Which of 13 crystals that contain palladium has a mean nearest-neighbour distance of 2.7133 Å, within 0.0100 Å? Candidates were calculated one after another with r2SCAN in VASP.

Known values of the mean atomic mass for all candidates are given in the following table.

\begin{tabular}{lr}
\hline
candidate & mean atomic mass (u) \\
\hline
Cd3Ag2Au3Pd4 (P-3m1) & 130.80 \\
NiCuPdSb (Pmmm) & 87.60 \\
LiPd2Ge (Heusler) & 73.10 \\
La2Al4Ag3Pd3 (Amm2) & 85.72 \\
Pd2Pt4Si2Ge (Immm) & 124.66 \\
Pd3PtSi4 (R3) & 78.34 \\
PdSi (P2\_13) & 67.25 \\
PdSi2 (fluorite) & 54.20 \\
GaAuPd2 (P4\_2/mmc) & 119.88 \\
BaPd4O8 (R-3m) & 53.15 \\
Sr2Pd4SbAs2P (P4mm) & 90.35 \\
Ni6Pd2SiGe7 (Pm) & 68.84 \\
CoPd8 (I4/mmm) & 101.14 \\
\hline
\end{tabular}

The choice of the next candidate was based on earlier results for crystals that contain palladium, in which a higher mean atomic mass mostly accompanies a larger mean nearest-neighbour distance.

For Sr2Pd4SbAs2P, the first candidate, the calculated mean nearest-neighbour distance is 2.6784 Å.

Next, CoPd8 was chosen for its higher mean atomic mass of 101.14 u, since the previous value was too low. It yields 2.7076 Å.

Accordingly, this is the crystal being sought, found after two runs.